There are 10 crystals of space group Cmcm to choose from. We want one with a density of 6.409 g/cm³, give or take 0.200 g/cm³. We calculate one candidate at a time with PBE+D3 in CP2K. We already know the mean atomic mass for all candidates. The table shows these values.

| candidate | mean atomic mass (u) |
|---|---|
| CaSi6 | 29.8 |
| Al2SiO5 | 20.3 |
| CaSi | 34.1 |
| LiH2ClO | 12.1 |
| Na2AuAs | 79.5 |
| MgAl2Cu | 35.5 |
| SrPb | 147.4 |
| InAs | 94.9 |
| LiH2BrO | 21.0 |
| BaSi6 | 43.7 |

For crystals of space group Cmcm, earlier results show that the mean atomic mass and the density mostly rise together. So a higher mean atomic mass points to a higher density. I chose candidates with this in mind. The search begins with LiH2BrO. Its density is 2.803 g/cm³. The result is below the target. The next candidate should have a higher mean atomic mass. We choose InAs, at 94.9 u. It gives 6.544 g/cm³. The value is close enough to 6.409 g/cm³. This crystal is the answer.